## The pressure at which Hf2WSiC4 (P3m1) reaches the lattice parameter a I was after

For Hf2WSiC4 (P3m1), I searched for the pressure that sets its lattice parameter a to 3.38 Å, within 0.01 Å, using r2SCAN in VASP. The settings available to me were limited to 0, 2, 4 and 6 GPa.

I began with 6 GPa, which gives 3.34 Å. So far the value was too low. It is well established that pressure usually shortens the lattice parameters, so the next setting to try was 2 GPa, and it gave 3.36 Å.

That step went the right way but not far enough, so I went further, to 0 GPa. It gives 3.38 Å. That result lies within the tolerance, so three runs were all it took.